At which shear strain between [001] and [100] does the mean nearest-neighbour distance of FeCo6Pt (P4/mmm) reach 2.4847 Å, within 0.0030 Å? We answer this with EAM calculations in LAMMPS. Runs are possible only at 0, +1.8, +3.6 and +5.4 %, so the answer is limited to these settings.

The first run, at 0 %, gives 2.5073 Å. Run one was made at the edge of the available settings. Its value was too high, which leaves settings on one side only. Setting +3.6 % comes next and gives 2.4634 Å. From the last two runs, a linear estimate gives +1.9 %. At +1.8 %, the closest available setting, the result is 2.4853 Å. This is within the tolerance, so the search stops here.